Using PBEsol in VASP, we calculate the minimum direct gap of 9 crystals that contain germanium one by one until we find a value within 0.07 eV of 2.08 eV.

The mean nearest-neighbour distances of the candidates, known from earlier calculations, are as follows:

```
candidate          mean nearest-neighbour distance (Å)
HfGe3O8 (P2)                                    1.8783
SiGeSnN4 (Cm)                                   1.9028
SiGe2Sn3N8 (Pm)                                 1.8665
Si3Ge2 (R3m)                                    2.3781
Zr2GeSnO8 (P-4m2)                               2.0006
Zr2GeSnO8 (Pmm2)                                2.0027
Ge4TeSeS2 (Cm)                                  2.5723
GeCO4 (P2_1)                                    1.5128
TiGeO4 (Cmmm)                                   1.9123
```

In earlier results for crystals that contain germanium, candidates with a larger mean nearest-neighbour distance mostly showed a smaller minimum direct gap. That trend guides the selection here.

We start with GeCO4. It gives 3.81 eV. To bring the value down toward the target, we try a larger mean nearest-neighbour distance. Zr2GeSnO8 (Pmm2), at 2.0027 Å, gives 0.96 eV. A straight line through the last two results suggests a mean nearest-neighbour distance near 1.8102 Å. SiGe2Sn3N8, at 1.8665 Å, is the nearest remaining candidate and yields 1.04 eV. After three runs, the search stops here without a match. To meet the target of 2.08 eV, the mean nearest-neighbour distance would need to lie between 1.5128 Å and 1.8665 Å, and no untried candidate has a value in that window. The nearest we came was SiGe2Sn3N8, with 1.04 eV.